Which of the point defects in crystals that contain barium has the wanted substitution energy

Which of 14 point defects in crystals that contain barium gives a substitution energy of 8.5 eV? We accept results within 0.4 eV. Calculations use LDA in VASP 6.6.1, one candidate at a time.

For each candidate, the distance to the site's neighbours is known from earlier calculations. The table lists these values.

\begin{tabular}{lrrr}
\hline
candidate & crystal structure & defect & mean distance to neighbours (Å) \\
\hline
Ba2ScNbO6 & Fm-3m & La-doped, cell of 30 atoms & 2.80 \\
BaY2O4 & spinel & Cs-doped, cell of 56 atoms & 2.61 \\
BaCdAsF & P4/nmm & In-doped, cell of 32 atoms & 2.95 \\
BaTiO3 & cubic perovskite & Ni-doped, cell of 40 atoms & 1.93 \\
Ba3W2O9 & R-3c & Pb-doped, cell of 28 atoms & 2.89 \\
Ba2CaIrO6 & Fm-3m & La-doped, cell of 30 atoms & 2.85 \\
BaMg14Ga & Amm2 & Cd-doped, cell of 32 atoms & 3.14 \\
BaZrO3 & cubic perovskite & Ni-doped, cell of 35 atoms & 1.92 \\
Ba2LiOsO6 & Fm-3m & Sb-doped, cell of 40 atoms & 2.00 \\
BaAlSi & P-6m2 & La-doped, cell of 24 atoms & 3.38 \\
BaNbO3 & P6\_3/mmc & La-doped, cell of 30 atoms & 2.89 \\
BaSnO3 & cubic perovskite & Cl-doped, cell of 40 atoms & 2.37 \\
BaLaAuSi3 & Amm2 & Bi-doped, cell of 24 atoms & 2.74 \\
Ba2SrSn3O9 & P-3m1 & N-doped, cell of 30 atoms & 2.07 \\
\hline
\end{tabular}

Earlier results for point defects in crystals that contain barium show a trend. Those with a larger distance to the site's neighbours mostly have a lower substitution energy. We use this to guide the choice.

The first candidate is Cl-doped BaSnO3. Its substitution energy comes out as 3.6 eV. Too low. We move to a smaller distance to the site's neighbours and try Ni-doped BaZrO3 (1.92 Å). The result is 9.2 eV. Drawing a straight line through the last two results gives a distance to the site's neighbours of about 1.98 Å. We pick Sb-doped Ba2LiOsO6, whose distance to the site's neighbours of 2.00 Å is closest. It gives −0.3 eV. Below target. The next choice is Ni-doped BaTiO3, with a smaller distance to the site's neighbours of 1.93 Å. Its result is 8.7 eV. This crystal matches the target within the tolerance. The search is done.